Here is how I searched 9 crystals that contain magnesium for an effective hole mass of 1.4 mₑ, within 0.1 mₑ. The runs used mBJ in VASP, one candidate at a time. All crystal structures come from an earlier relaxation with r2SCAN. From earlier calculations, the candidates have the following band gaps.

<table>
<tr><th>candidate</th><th>band gap (eV)</th></tr>
<tr><td>MgZn2CdO4 (C2)</td><td>2.65</td></tr>
<tr><td>CaMgHN (I-4m2)</td><td>2.38</td></tr>
<tr><td>MgCd3O4 (Pm)</td><td>2.06</td></tr>
<tr><td>MgSc4ZnS8 (F-43m)</td><td>2.07</td></tr>
<tr><td>MgZnCd2O4 (Pm)</td><td>2.21</td></tr>
<tr><td>MgCdWGeO6 (R3)</td><td>2.07</td></tr>
<tr><td>MgScGaO4 (R3m)</td><td>5.34</td></tr>
<tr><td>MgSiAs2 (I-42d)</td><td>1.90</td></tr>
<tr><td>MgZnCd2O4 (P1)</td><td>2.24</td></tr>
</table>

For crystals that contain magnesium, earlier results show a clear trend. A larger band gap usually means a larger effective hole mass. So I picked candidates with that in mind.

1. The first run was for MgSc4ZnS8. It gave an effective hole mass of 0.7 mₑ.
2. The result was below the target. So I went to a larger band gap and chose MgZn2CdO4 (2.65 eV). That gave 1.4 mₑ.

That matches 1.4 mₑ within the tolerance. This is the one. It took two runs.